Reaching a wanted in-plane stress in HfZn2SnO6 (R3): a scan of the biaxial strain in the (10-10) plane

At which biaxial strain in the (10-10) plane does the in-plane stress of HfZn2SnO6 (R3) come to −3.612 GPa, within 0.400 GPa? This is answered with calculations using MACE-MPA-0 in MACE. At settings other than -1.6, -0.8, +0.8 and +1.6 %, no runs could be done.

A first run at +1.6 % results in 4.049 GPa. Up to this point the value was too high. It is known that more stretching needs more tensile stress, so the search moved to −0.8 % and obtained −1.893 GPa.

A linear estimate from the last two runs puts the target at about −1.49 %, so the next run is at −1.6 %, the nearest setting available. It gives −3.833 GPa. The result lies close enough to −3.612 GPa to count as a match, and the search stopped here.